A crystal with a band gap of 1.2 eV, within 0.1 eV, is sought among 13 crystals that contain zinc. One candidate at a time is calculated with LDA in VASP 6.6.1. All crystal structures had previously been relaxed using r2SCAN. Below, each candidate is listed with its known mean atomic mass.

| candidate | structure | mean atomic mass (u) |
|---|---|---|
| Zn2PbTe2Se | Cm | 112.0 |
| ZnGa2SiN4 | I-42m | 36.1 |
| Hf2Zn | I4/mmm | 140.8 |
| V2Zn5In | C222 | 68.0 |
| HfZnGa2N4 | I-42m | 54.9 |
| ZnPbSeS | P6_3mc | 95.9 |
| MgZnO2 | P4/mmm | 30.4 |
| ZnIn2S4 | Ama2 | 60.5 |
| MgZn2N2 | P-3m1 | 36.6 |
| Cu2ZnSnSe4 | I-4 | 78.4 |
| ZnSiP2 | I-42d | 38.9 |
| Zn4SiPb3As8 | C2 | 94.4 |
| Zn2SO | Pmc2_1 | 44.7 |

Earlier results are available for crystals that contain zinc. They show that the band gap mostly falls as the mean atomic mass rises, so a higher mean atomic mass points to a smaller band gap. This guides the selection.

1. The first candidate is MgZnO2, with a band gap of 1.6 eV.
2. Too high a result calls for a higher mean atomic mass. The candidate Zn2SO, at 44.7 u, gives 0.9 eV.
3. From a straight line through the last two results, the target lies at a mean atomic mass of about 38.6 u. The next candidate is ZnSiP2, with 38.9 u. Its result is 1.2 eV.

This value is within the tolerance. The search ends with this crystal, after three runs.